Ionisation energy target across films that contain tellurium

This search looks for a crystal among 12 films that contain tellurium whose ionisation energy comes to 5.658 eV, to within 0.050 eV. Each is calculated in turn with PBEsol in GPAW. Band gap of the candidates, from earlier calculations:

```
candidate,crystal structure,film,band gap (eV)
KAlTe2(101),I4/mcm,8.0 Å,1.98
MgCdTe2(110),I-42d,4.6 Å,2.39
CdPbTeSe(11-20),P3m1,6.9 Å,1.55
MgTe(10-10),wurtzite,15.8 Å,2.41
Ge2Sb2Te5(100),P-1,10.2 Å,0.17
Mg3Te2S(11-20),P-3m1,10.0 Å,0.51
Cd3Te2Se(110),–,"14 Å, Se at the surface",0.99
SnPbTeSe(11-20),R3m,8.8 Å,0.71
In2TeC(11-20),R3m,7.9 Å,0.69
Cs2TeCl6(111),Fm-3m,12.0 Å,2.65
Al2TeC(11-20),R3m,9.1 Å,0.42
HgZnTe2(11-20),P3m1,8.9 Å,1.34
```

The choice follows a trend seen before in films that contain tellurium. A larger band gap there mostly means a higher ionisation energy.

First candidate: Ge2Sb2Te5(100). Ionisation energy: 4.517 eV.

This lies below the target. A crystal with a larger band gap is tried next: MgCdTe2(110), at 2.39 eV. The result is 5.678 eV.

Target met. This crystal ends the search after two runs.